Search among films that contain indium for a target ionisation energy

Among 14 films that contain indium, one with an ionisation energy of 6.49 eV, within 0.09 eV, was sought. Each candidate was calculated in turn with PBE+D3(BJ) in CP2K 2026.2. The crystal structures had been relaxed with PBEsol before these calculations.

The table below lists the band gap of the candidates, taken from earlier calculations.

| candidate | crystal structure | film | band gap (eV) |
|---|---|---|---|
| AlInTe3(0001) | R-3 | 6.5 Å | 0.40 |
| In2S3(0001) | R-3c | 8.8 Å | 1.83 |
| Ga3In2As4P(100) | I-4m2 | 4.1 Å | 1.27 |
| In2Si2O7(110) | C2/m | 15.6 Å | 2.29 |
| In2CuAuO4(010) | C2/m | 5.0 Å | 0.16 |
| AlInB2Sb4(010) | Cm | 8.1 Å | 0.38 |
| InTe(010) | C2/m | 4.5 Å | 0.78 |
| AlGa3In2N6(10-10) | P31m | 9.9 Å | 1.25 |
| InN(110) | zinc blende | 7.1 Å | 0.67 |
| In2AsN(11-20) | P3m1 | 3.9 Å | 1.39 |
| Ga2InAs3(110) | Cmc2_1 | 8.0 Å | 1.34 |
| AlInP2(010) | Cm | 6.0 Å | 1.27 |
| GaInO3(0001) | R-3 | 9.4 Å | 1.94 |
| GaIn2N3(11-20) | P3m1 | 6.8 Å | 0.77 |

Among films that contain indium, a larger band gap mostly went with a higher ionisation energy in earlier results, and the search made use of this.

The search began with AlInP2(010), whose ionisation energy came out as 5.63 eV.

To raise the value, a larger band gap was needed. GaInO3(0001), with a band gap of 1.94 eV, came next and gave 6.47 eV.

The value was within the tolerance, so this crystal was taken as the result of the search.